### Searching bismuth-doped crystals for a chosen substitution energy

The task is to pick from 9 bismuth-doped crystals the one whose substitution energy is 3.105 eV, to within 0.300 eV. Each candidate in turn is calculated with r2SCAN, using the unnamed plane-wave code. The change in volume per atom of every candidate is known from earlier calculations. The table lists them.

```
candidate   crystal structure                      defect  change in volume (%)
SrSc2O4                  Cmcm  Bi-doped, cell of 42 atoms                  2.59
Ga2Se3                 I4_1md  Bi-doped, cell of 40 atoms                  1.74
Hf4TiC2N3                 R3m  Bi-doped, cell of 30 atoms                  2.66
Sn3PbTe4                 Cmmm  Bi-doped, cell of 32 atoms                  0.28
Ti5Sn3               P6_3/mcm  Bi-doped, cell of 32 atoms                  0.55
Si2GeSn                  P3m1  Bi-doped, cell of 36 atoms                  1.81
Ge2SnTe2Se                 Cm  Bi-doped, cell of 24 atoms                 -0.58
La2Sb                  I4/mmm  Bi-doped, cell of 30 atoms                  0.37
HgSe              zinc blende  Bi-doped, cell of 32 atoms                  1.57
```

In bismuth-doped crystals, a larger change in volume per atom tends to come with a higher substitution energy. Earlier results show this, and it steers the next pick. We start with Bi-doped Sn3PbTe4, which gives 0.789 eV. The value is too low. Next comes Bi-doped Si2GeSn, whose change in volume per atom is larger, at 1.81 %. It gives 1.419 eV. The result falls short of the target, so a larger change in volume per atom is needed. Bi-doped Hf4TiC2N3 has 2.66 % and gives 8.514 eV. This lies above the target. We move to a smaller change in volume per atom and pick Bi-doped SrSc2O4 (2.59 %). It gives 7.164 eV. After four runs, no crystal reached the target of 3.105 eV. The results and the search rule point to a change in volume per atom between 1.81 % and 2.59 %. None of the untried candidates falls there. The closest was Bi-doped Si2GeSn, with 1.419 eV.